### The mean nearest-neighbour distance of SiC (P6_3mc) as the biaxial strain in the (0001) plane is varied

In this exercise we ask at which biaxial strain in the (0001) plane the mean nearest-neighbour distance of SiC (P6_3mc) reaches 1.8922 Å, within 0.0009 Å. We answer the question with PBEsol calculations in VASP. For this task, the runs have been set up at -1, -0.5, 0, +0.5 and +1 % and at no other settings.

A first run at 0 % gives a value of 1.8860 Å. Since the value is too low and stretching a crystal usually moves its atoms apart, there is no need to test settings on the other side. The next run, at +0.5 %, produces 1.8916 Å. This lies within the tolerance of the target, so the search ends here.